We want to know at which biaxial strain in the (100) plane the minimum direct gap of AlGaIn2O6 (Cm) comes to 1.715 eV, allowing a deviation of 0.020 eV. Calculations with PBEsol in VASP 6.6.1 give the answer. Calculations are available at 0, +1.5, +3 and +4.5 % and at no other settings.

The search begins with a run at 0 %, which gives 1.847 eV. The first run used a setting at one end of the range, and its value came out too high. Only settings on one side remain, so the next run uses +3 %. It gives 1.686 eV. Since the results at 0 % and +3 % lie on either side of the target, we try +1.5 %, which lies between them. This gives 1.763 eV. Here the search stops without success. The results for the neighbouring settings +1.5 % and +3 % fall on opposite sides of 1.715 eV, and both miss the tolerance. The closer one is +3 %, at 1.686 eV. A straight-line estimate between them gives about +2.4 %.